## Biaxial strain in the (001) plane needed for InSb (zinc blende) to reach a target volume per atom

The objective was a volume per atom of 36.8 Å³ (tolerance 0.1 Å³) for InSb (zinc blende), adjusted through the biaxial strain in the (001) plane. Runs were done in UPET with PET-OMat-S. The calculations could be set up at 0, +1, +2 and +3 % and at no other settings.

The starting point was 0 %. The result was 36.5 Å³.

Because stretching a crystal usually gives it more volume, and because the value so far was too low, the search continued with +1 %. This run gave 36.8 Å³.

This satisfied the target value, 36.8 Å³, within the tolerance. The search was stopped after two runs.